Target: a volume per atom of 29.55 Å³ for Cs2AlGaS4 (C2), within 0.10 Å³. Variable: biaxial strain in the (001) plane. Method: PBEsol in GPAW. Runs are available only at -2.4, -1.2, 0, +1.2 and +2.4 %.

First run, at +2.4 %: 31.32 Å³. Current result: too high. Because stretching a crystal usually gives it more volume, the search moves to +1.2 %. Result: 30.74 Å³. By a linear estimate the target lies at about -1.3 %. The next run is at the nearest available setting, -1.2 %: 29.57 Å³. The target was 29.55 Å³. This result is within tolerance, and the search stops here.